We want the thickness of a film with (11-20) faces that brings the surface energy of Ta2AsP (P-6m2) to 2.18 J/m², allowing 0.01 J/m² either way. Calculations with PBE in CP2K 2026.2 settle this. The workflow supports runs at 5, 6.7, 8.4 and 10.1 Å and at no other settings.

We start at 8.4 Å, which gives 2.23 J/m². We are above the target but do not yet know which way to go, so we also run at 10.1 Å. That gives 2.26 J/m². The last step went the wrong way, so we go to the other side, to 5 Å. That gives 1.99 J/m². The results at 5 Å and 8.4 Å bracket the target. We pick 6.7 Å, between the two, and get 2.18 J/m². That is within the tolerance, so the search stops here.